## The band gap of CO2 (rutile) as a function of pressure, and where it hits the target

We look for the pressure that brings the band gap of CO2 (rutile) to 7.1 eV, within 0.1 eV, calculating each setting with mBEEF in VASP. All structures used here come from a prior relaxation with HSE06+D3. The settings available for the runs are 0, 1, 2 and 4 GPa, and no others.

Run one is at 1 GPa. It gives 7.3 eV. Too high so far. To learn which way to move, we add a run at 2 GPa, which gives 7.4 eV. A linear estimate based on the last two runs gives -1.0 GPa. Next is 0 GPa, the closest available setting, with a result of 7.1 eV. The result matches the target within the tolerance, so we stop here.